The question is which biaxial strain in the (100) plane brings the mean nearest-neighbour distance of ZrTiSi2 (P2_1/m) to 2.5370 Å within 0.0010 Å. I calculate this with PET-OMat-S in UPET. I can give results for -1, -0.5, 0, +0.5 and +1 % only, since these are the settings at which runs are possible.

At 0 %, the first result is 2.5489 Å. The last result was too high. Since stretching a crystal usually moves its atoms apart, the target lies toward -0.5 %, and that run gave 2.5444 Å.

The last two runs, joined by a straight line, point to about -1.32 %. I take -1 % as the nearest setting and obtain 2.5372 Å. This meets the target: at -1 % the value is 2.5372 Å, after three runs.

I collect the runs from this section in the following table, in chronological order.

<table>
<tr><th>strain (%)</th><th>mean nearest-neighbour distance (Å)</th></tr>
<tr><td>0</td><td>2.5489</td></tr>
<tr><td>-0.5</td><td>2.5444</td></tr>
<tr><td>-1</td><td>2.5372</td></tr>
</table>